Picking from crystals that contain copper by density of states near the Fermi level

The aim is a crystal with a density of states near the Fermi level of 0.408 states/eV per atom, within 0.009 states/eV per atom, chosen from 10 crystals that contain copper. Candidates are calculated one by one with PW91 in FLEUR. I should add that the structures themselves were relaxed earlier with r2SCAN, not with the method used for these values. The following table gives the mean atomic mass of the candidates, which is known beforehand.

| candidate | structure | mean atomic mass (u) |
|---|---|---|
| InCu3Ag2Sn2 | Pm | 94.8 |
| AlCu | P-1 | 45.3 |
| NaCu4Se3 | P4/mmm | 64.3 |
| ZnCuSe2 | R3m | 71.7 |
| Al4CuRh | Cmmm | 45.7 |
| CsCu4Se3 | P4/mmm | 78.0 |
| CuPbS2 | P4/mmm | 83.7 |
| Al2Cu | I4/mmm | 39.2 |
| KCu4Se3 | P4/mmm | 66.3 |
| CuPbSe2 | P4/mmm | 107.2 |

Within crystals that contain copper, earlier results point to a trend: the mean atomic mass and the density of states near the Fermi level mostly increase together. I choose the next candidate with this in mind.

I start with CuPbS2, whose density of states near the Fermi level comes out at 0.573 states/eV per atom.

That is too high, so I turn to a crystal with a lower mean atomic mass: Al4CuRh, at 45.7 u. It gives 0.404 states/eV per atom.

This is close enough to the target of 0.408 states/eV per atom, so I stop here with this crystal after two runs.